## Screening of crystals of four elements for a given elastic constant C12

This section searches 9 crystals of four elements for an elastic constant C12 of 47.6 GPa ± 3.0 GPa. Calculations use MACE-MPA-0+D3(BJ) in MACE 0.3.16, one candidate at a time.

Earlier calculations give the following volume per atom for each candidate.

```
candidate,volume per atom (Å³)
Cd4Hg2SeS5 (P3m1),26.163
Li2TaAsO6 (R3),10.374
Zn2Cd2TeSe3 (R3m),27.152
CsBaBr2Cl (P4/mmm),46.966
Sc2Al2InN5 (I4/mmm),10.566
ZnIn4CdO8 (F-43m),13.593
Be3Cd3Se5S (P3m1),21.842
Ca2ScBiO6 (R-3),13.421
Hf2BrN2Cl (R3m),17.467
```

The choice of the next candidate follows a trend seen in earlier results for crystals of four elements: a larger volume per atom mostly comes with a lower elastic constant C12.

For Ca2ScBiO6, the first candidate, the calculation gives 119.7 GPa.

The result exceeds the target. The next choice, Zn2Cd2TeSe3, has a larger volume per atom of 27.152 Å³ and gives 35.7 GPa.

Linear estimate from the last two results: volume per atom ≈ 25.207 Å³. Nearest remaining candidate: Cd4Hg2SeS5 (26.163 Å³), result 45.2 GPa.

This crystal is the one that was looked for.